**Matching a target volume per atom among crystals that contain gallium**

Here we search 11 crystals that contain gallium for a volume per atom of 18.41 Å³, to within 0.40 Å³. Each candidate is calculated in turn with PET-OMAD-S, using UPET 0.3.1. The mean atomic mass of each candidate is already known and is listed below.

```
candidate	mean atomic mass (u)
YGa4InN6 (Cm)	47.2
AlGa2InO6 (R3)	37.7
LaGa2N3 (P-3m1)	53.4
AlGa4As2P3 (Cm)	54.9
AlGa7N8 (P3m1)	39.2
Ga2SbP (I-42d)	73.0
Sc2AlGaN4 (P3m1)	30.3
AlGa2As2N (I-4m2)	55.0
Sc6GaN7 (R-3m)	31.3
Sc2V2AlGaAs2 (Pm)	54.8
AlGa (CsCl type)	48.4
```

Previous results for crystals that contain gallium point to a simple pattern. Where the mean atomic mass is higher, the volume per atom is mostly larger as well, and the search follows that. First up is AlGa2InO6, which gives 10.07 Å³. Since the value falls short, we turn to AlGa2As2N, with a higher mean atomic mass of 55.0 u. The result is 18.39 Å³. This crystal fits the target, and the search ends here.